**Which of the crystals that contain iron has the density of states near the Fermi level we are after?**

We are looking for a crystal with a density of states near the Fermi level of 0.64 states/eV per atom, within 0.02 states/eV per atom, among 8 crystals that contain iron. The density of states near the Fermi level of each candidate is calculated with TPSS in VASP 6.6.1, one by one. Before these calculations, the structures had been relaxed with r2SCAN.

Each candidate's mean atomic mass is known in advance, as the table shows:

\begin{tabular}{lrr}
\hline
candidate & structure & mean atomic mass (u) \\
\hline
LuFe2BiO6 & P4/mmm & 59.2 \\
Sr2HfFeO6 & Fm-3m & 50.6 \\
Ba2TaFeO6 & P4/mmm & 60.7 \\
Fe2O3 & R-3c & 31.9 \\
FeB & Cmcm & 33.3 \\
Fe2Se3 & R-3c & 69.7 \\
TaFePb2O6 & P4/mmm & 74.7 \\
Fe2S3 & R-3c & 41.6 \\
\hline
\end{tabular}

Among crystals that contain iron, a higher mean atomic mass has mostly gone together with a lower density of states near the Fermi level in earlier results. That helps decide which candidate to try.

We start with Fe2O3, which comes out at 1.04 states/eV per atom. The value lies above the target. A crystal with a higher mean atomic mass should help, so LuFe2BiO6 (59.2 u) is next, giving 0.55 states/eV per atom. A straight line through the last two results puts the target at a mean atomic mass of about 54.2 u. Of the crystals left, Sr2HfFeO6 comes closest, at 50.6 u, and it gives 0.39 states/eV per atom. Sr2HfFeO6 breaks the rule of thumb. Its result lies further from the target, which shows that the mean atomic mass alone does not decide the outcome. Since the value falls short, we look for a lower mean atomic mass and choose FeB, with 33.3 u. Its result is 0.65 states/eV per atom. This crystal fits the target of 0.64 states/eV per atom, and the search ends here.